### Matching a target bulk modulus within a set of crystals of two elements

We calculate the bulk modulus of 10 crystals of two elements one by one with vdW-DF-C09 in SIESTA 5.4.2 until one reaches 167.0 GPa within 4.0 GPa. The table below collects the volume per atom of every candidate from earlier calculations.

| candidate | structure | volume per atom (Å³) |
|---|---|---|
| AgPb | CsCl type | 23.12 |
| CdAg | CsCl type | 18.10 |
| InN | zinc blende | 15.95 |
| CdSe | zinc blende | 28.82 |
| InSb | R-3m | 28.19 |
| BP | wurtzite | 11.90 |
| AlP | wurtzite | 20.88 |
| InP | wurtzite | 26.04 |
| RuO2 | Pa-3 | 9.40 |
| GaP | wurtzite | 20.68 |

Among crystals of two elements, a larger volume per atom mostly goes with a lower bulk modulus, according to earlier results. The search uses this to pick the next candidate. Our first calculation, for RuO2, gives a bulk modulus of 317.9 GPa. To bring the result down, we take a crystal with a larger volume per atom, namely AlP at 20.88 Å³. Its result is 82.6 GPa. A straight line through the last two results crosses the target at a volume per atom near 16.76 Å³. We therefore calculate InN, whose volume per atom of 15.95 Å³ is closest, and get 123.5 GPa. Drawing a straight line through the two latest results, we expect the target at a volume per atom of about 10.71 Å³. We take BP, at 11.90 Å³ the closest left, and obtain 165.0 GPa. With this value within the tolerance, the search has found its crystal after four runs.